A screen of crystals that contain bromine for a desired band gap

The question addressed here is which of 11 crystals that contain bromine has a band gap of 2.426 eV, within 0.100 eV. The band gap is calculated with TPSS in Quantum ESPRESSO 7.5 for one candidate at a time. The calculations start from crystal structures that had already been relaxed with r2SCAN.

The search can draw on the mean atomic mass, known for every candidate and set out in the table below.

| candidate | structure | mean atomic mass (u) |
|---|---|---|
| Rb12IBr10Cl | C2/m | 83 |
| CsCaBr3 | cubic perovskite | 83 |
| Cs3ZnBr5 | I4/mcm | 96 |
| CsCdBr3 | cubic perovskite | 97 |
| CaBrCl | P2/m | 52 |
| Cs2Cd2Br3Cl3 | R-3m | 84 |
| NaAgBr2 | P3m1 | 73 |
| NaBBr4 | Cmcm | 59 |
| CaBr2 | fluorite | 67 |
| Li3BrO | Pm-3m | 23 |
| CsAg2Br3 | Cmcm | 98 |

Among crystals that contain bromine, a higher mean atomic mass has mostly gone together with a smaller band gap in earlier results, which provides a guide for the search.

The first candidate is Li3BrO, and its band gap is calculated to be 4.601 eV. With the value too high, the next choice is NaBBr4, which has a higher mean atomic mass of 59 u and gives 4.616 eV. With NaBBr4, the result moves away from the target rather than towards it, indicating that the mean atomic mass is not the whole story. The search continues with the remaining candidates. With the value too high, the next choice is Cs3ZnBr5, which has a higher mean atomic mass of 96 u and gives 4.107 eV. The result lies above the target, so the next candidate should have a higher mean atomic mass. This is CsAg2Br3, whose mean atomic mass is 98 u, and it yields 2.377 eV. This crystal thus meets the target of 2.426 eV, which concludes the search.